Below, 13 crystals that contain tin are examined one at a time until one has a formation energy within 0.10 eV/atom of -2.08 eV/atom. Each formation energy is calculated with PBEsol in Quantum ESPRESSO. For each candidate, the mean nearest-neighbour distance from earlier calculations is as follows.

| candidate | mean nearest-neighbour distance (Å) |
|---|---|
| ZrSnO3 (P4mm) | 2.093 |
| LiZnPtSn (F-43m) | 2.726 |
| SnPb4Se5 (I4/mmm) | 3.011 |
| Si2SnN4 (P2_1/m) | 1.772 |
| LiAgSnN2 (P-4m2) | 2.161 |
| SnPbSeO2 (I4mm) | 2.382 |
| Ni2AgSn (F-43m) | 2.651 |
| MnRh2Sn (Heusler) | 2.687 |
| CaSnO3 (I4/mcm) | 2.123 |
| Ca3SnS (Pm-3m) | 2.834 |
| TiGe2SnO6 (P4mm) | 1.973 |
| Si4GeSnO12 (C2) | 1.647 |
| SnSiO4 (I-4) | 1.685 |

We rely on a trend seen in earlier results for crystals that contain tin. Those with a larger mean nearest-neighbour distance mostly have a higher formation energy.

The first candidate is LiZnPtSn, whose formation energy comes out at -0.53 eV/atom. Since the result exceeds the target, the next choice is TiGe2SnO6, whose mean nearest-neighbour distance of 1.973 Å is smaller. It yields -1.74 eV/atom. A straight line through the two latest results meets the target at a mean nearest-neighbour distance of about 1.761 Å, so the next candidate is Si2SnN4, at 1.772 Å. It yields -0.70 eV/atom. The rule of thumb fails for Si2SnN4, whose result lies further from the target. So the mean nearest-neighbour distance is not the only thing that counts. We continue the search. Since the result exceeds the target, the next choice is Si4GeSnO12, whose mean nearest-neighbour distance of 1.647 Å is smaller. It yields -2.41 eV/atom. The last two results, joined by a straight line, suggest a mean nearest-neighbour distance of about 1.671 Å. Among those left, SnSiO4 (1.685 Å) is closest. The result is -2.10 eV/atom. This crystal meets the target of -2.08 eV/atom, and the search stops after five runs.